We searched for the pressure that brought the mean nearest-neighbour distance of SnPBr (P3m1) to 2.674 Å, to within 0.001 Å, using r2SCAN+rVV10 calculations in the unnamed code. Only a fixed set of settings was available for the simulations: 0, 0.5, 1 and 2 GPa.

The first run, at 0 GPa, gave 2.683 Å. With the current value too high, the search drew on a basic fact: pressure usually brings the atoms closer together. Following it, the next run was made at 0.5 GPa and gave 2.679 Å. The last two runs, joined by a straight line, pointed to roughly 1.12 GPa. At 1 GPa, the closest setting on offer, the result was 2.674 Å. This matched 2.674 Å closely enough, and the search was complete.